## Finding the strain along [111] under uniaxial stress that gives VFeCoGe (F-43m) a target density

To find the strain along [111] under uniaxial stress at which VFeCoGe (F-43m) has a density of 8.39 g/cm³ (within 0.01 g/cm³), I ran a series of PBE calculations in VASP. Please keep in mind that only -2.25, -1.5, -0.75 and 0 % can be computed. Intermediate settings are not accessible.

At 0 %, the calculation gives 8.33 g/cm³.

Because stretching a crystal usually lowers its density, and the current value is too low, the appropriate next step is −1.5 %. The run there gives 8.38 g/cm³.

With the result inside the tolerance, the search stops at this point.